For BN (zinc blende) we ask which pressure gives a mean nearest-neighbour distance of 1.5506 Å within 0.0010 Å. The answer comes from a series of WC calculations carried out in GPAW. The available settings are 0, 4, 8 and 16 GPa, and no others can be used for a run.

The first run, at 0 GPa, gives 1.5607 Å.
The current value is too high, and since pressure usually brings the atoms closer together, we choose 8 GPa for the next run. It yields 1.5504 Å.
This is close enough to 1.5506 Å, so the search is complete after two runs.